We looked for a crystal among 13 crystals of space group P6_3/mmc whose maximum zone-centre phonon frequency without LO shift is 141.44 cm⁻¹, within 20.00 cm⁻¹, calculating one candidate at a time using MACE-MPA-0 in MACE. Below, each candidate is listed with its bulk modulus as found in earlier calculations.

| candidate | bulk modulus (GPa) |
|---|---|
| Na2InSn | 20.63 |
| TaMoN2 | 423.12 |
| VCoGe | 185.56 |
| BaMnS3 | 45.94 |
| PaPt3 | 214.67 |
| Mg3Sn | 42.17 |
| CrBeN2 | 278.50 |
| YGaO3 | 159.88 |
| MgAlAu2 | 98.84 |
| Ti2AlB | 112.15 |
| Ta2Al3C4 | 236.12 |
| Hf4AlN3 | 196.20 |
| Lu2In3Co | 76.52 |

The choice is guided by earlier results for crystals of space group P6_3/mmc. In these, crystals with a higher bulk modulus mostly also have a higher maximum zone-centre phonon frequency without LO shift.

Starting with Lu2In3Co, the calculated maximum zone-centre phonon frequency without LO shift is 224.16 cm⁻¹.

The result lies above the target. We therefore moved to a lower bulk modulus and tried Mg3Sn (42.17 GPa), which gives 215.09 cm⁻¹.

Above the target, so the search turns to a lower bulk modulus. For Na2InSn, with a bulk modulus of 20.63 GPa, the result is 156.61 cm⁻¹.

So this is the crystal we were after, and no further candidates need checking.